We looked for the pressure that brings the volume per atom of HC5SIO (P2_1/c) to 13.3 Å³, with a tolerance of 0.2 Å³, using r2SCAN+D3(BJ) in the unnamed plane-wave code. Our choice was restricted to the settings we could actually run, which were 0, 1.5, 3, 4.5 and 6 GPa.

At 0 GPa, the result is 16.2 Å³.
So far the value is too high. We know that pressure lowers the volume per atom, so the next step was 3 GPa, which gave 13.9 Å³.
Since the last step helped but did not reach the target, we continued to 4.5 GPa, which gives 13.3 Å³.
This is close enough to 13.3 Å³, and we are done after three runs.